# Biaxial strain in the (001) plane required for a target density of MgZn2 (C2/c)

The biaxial strain in the (001) plane is sought at which MgZn2 (C2/c) has a density of 5.454 g/cm³ within 0.005 g/cm³. Each run is a WC calculation in SIESTA 5.4.2. The accessible settings are limited to 0, +0.5, +1 and +1.5 %.

First run: +1.5 %, with 5.362 g/cm³.

Because stretching a crystal usually lowers its density, a value that is too low calls for a move to +0.5 %. That setting gives 5.423 g/cm³.

The last two runs, joined by a straight line, reach the target at about -0.01 %. The run at 0 %, the nearest setting, yields 5.457 g/cm³.

The target 5.454 g/cm³ is met within the tolerance, which ends the search after three runs.